**Defect formation energy across hafnium vacancies and the search for a target value**

Which of these 12 hafnium vacancies has a defect formation energy of 2.7 eV, within 0.3 eV? To find out, I calculate the defect formation energy for one candidate at a time with PET-OMat-S in UPET.

The table below lists the outward shift of the neighbours for each candidate, taken from earlier calculations.

| candidate | crystal structure | defect | mean outward shift of neighbours (Å) |
|---|---|---|---|
| Hf2SnC | P6_3/mmc | Hf vacancy, cell of 31 atoms | 0.108 |
| ZrHf4CN4 | R3m | Hf vacancy (site 2 of 4), cell of 29 atoms | 0.101 |
| ZrHfC2 | R-3m | Hf vacancy, cell of 31 atoms | 0.106 |
| Hf2Ge | I4/mcm | Hf vacancy, −2% biaxial strain in the (001) plane, cell of 23 atoms | -0.007 |
| Hf3TiN4 | C2/m | Hf vacancy (site 3 of 4), cell of 47 atoms | 0.050 |
| ZrHfN2 | P-6m2 | Hf vacancy, cell of 47 atoms | 0.099 |
| Hf2Ti5N7 | C2/m | Hf vacancy, cell of 27 atoms | 0.065 |
| HfC | I4/mmm | Hf vacancy, +1% biaxial strain in the (001) plane, cell of 31 atoms | 0.115 |
| ZrHf3O8 | P2/m | Hf vacancy (site 1 of 2), cell of 23 atoms | 0.211 |
| HfZn2 | cubic Laves | Hf vacancy, cell of 23 atoms | -0.008 |
| Hf2Ta3C5 | C2/m | Hf vacancy, cell of 29 atoms | 0.045 |
| Hf2Cu | I4/mmm | Hf vacancy, −1% biaxial strain in the (001) plane, cell of 26 atoms | -0.005 |

In earlier results for hafnium vacancies, the ones with a larger outward shift of the neighbours were mostly also the ones with a higher defect formation energy, and that guided the order of the search.

The first calculation, for the Hf vacancy in Hf2SnC, gave 4.1 eV.

The result lies above the target. The next candidate was the Hf vacancy in ZrHfN2, with a smaller outward shift of the neighbours of 0.099 Å, and it gave 3.8 eV.

Since the result is above the target, I moved to a smaller outward shift of the neighbours and took the Hf vacancy in Hf2Ti5N7 (0.065 Å), which gave 3.2 eV.

The linear estimate from the last two results is an outward shift of the neighbours of about 0.037 Å. The remaining candidate nearest to that is the Hf vacancy in Hf2Ta3C5, at 0.045 Å, and it gave 5.7 eV.

Against the rule of thumb, the Hf vacancy in Hf2Ta3C5 took the result further from the target. So the outward shift of the neighbours is only part of the picture, and the search continues. Since the result is above the target, I moved to a smaller outward shift of the neighbours and took the Hf vacancy in Hf2Cu (-0.005 Å), which gave 2.8 eV.

That matches the target of 2.7 eV within the tolerance, so this is the crystal I was looking for. It took five runs to find it.